## Volume per atom of PbSe (CsCl type) as a function of pressure

We determine, with HSE06 calculations in the unnamed code, the pressure that brings the volume per atom of PbSe (CsCl type) to 24.049 Å³ within 0.100 Å³. The available settings are limited to 0, 2, 4 and 6 GPa.

We start at 0 GPa, which gives 26.370 Å³. The value so far is too high. Since pressure lowers the volume per atom, the next setting is 2 GPa, which gives 25.454 Å³.

A straight line through the two latest runs meets the target at roughly 5.1 GPa. The next run is therefore at 6 GPa, the nearest available setting, giving 24.047 Å³. The target value 24.049 Å³ is reached within the tolerance, which ends the search.